This search asks which of 8 crystals of two elements reaches a maximum zone-centre phonon frequency without LO shift of 381.0 cm⁻¹, within 10.0 cm⁻¹. We use PBE+rVV10L in VASP and calculate one candidate at a time. Before starting, it helps to look at the volume per atom of the candidates, which earlier calculations have already provided.

| candidate | volume per atom (Å³) |
|---|---|
| LaP (rock salt) | 27.350 |
| AuPd3 (Cu3Au type) | 15.672 |
| ZrN (rock salt) | 12.058 |
| HfN (rock salt) | 11.585 |
| TiAl (P4/mmm) | 16.110 |
| La3In (Cu3Au type) | 32.015 |
| Cu3Au (Cu3Au type) | 13.309 |
| TiN (rock salt) | 9.522 |

To choose among the candidates, we relied on a trend seen in earlier results for crystals of two elements: a larger volume per atom mostly goes with a lower maximum zone-centre phonon frequency without LO shift. The calculation for HfN, the first candidate, gives 495.4 cm⁻¹. That lies above the target, so we move to AuPd3, which has a larger volume per atom of 15.672 Å³. The calculation gives 201.9 cm⁻¹. A linear estimate from the last two results points to a volume per atom of roughly 13.178 Å³. Among the crystals not yet calculated, Cu3Au is nearest at 13.309 Å³, and we obtain 213.2 cm⁻¹. That lies below the target, so we move to ZrN, which has a smaller volume per atom of 12.058 Å³. The calculation gives 486.0 cm⁻¹. In all, four runs were made. Read together with the rule behind the search, their results put the volume per atom of the wanted crystal between 12.058 Å³ and 13.309 Å³. No remaining candidate has a volume per atom in that range, so the search ends without a result. The closest was ZrN, at 486.0 cm⁻¹.